The question is at which pressure the mean nearest-neighbour distance of Li2NbOsS6 (R-3) reaches 2.356 Å, within 0.002 Å. Calculations with PBEsol in VASP 6.6.1 are used to answer it. The accessible settings are limited to 0, 2, 4, 6 and 8 GPa.

A first run at 2 GPa gives 2.348 Å. So far the value is too low. The relevant fact is that pressure usually brings the atoms closer together. Accordingly, 0 GPa is tried next. Its result is 2.360 Å. A linear interpolation between the results for 0 GPa and 2 GPa reaches the target of 2.356 Å at about 0.7 GPa. That point lies between two available settings. Neither of them meets the tolerance. The closest result is 2.360 Å, for 0 GPa.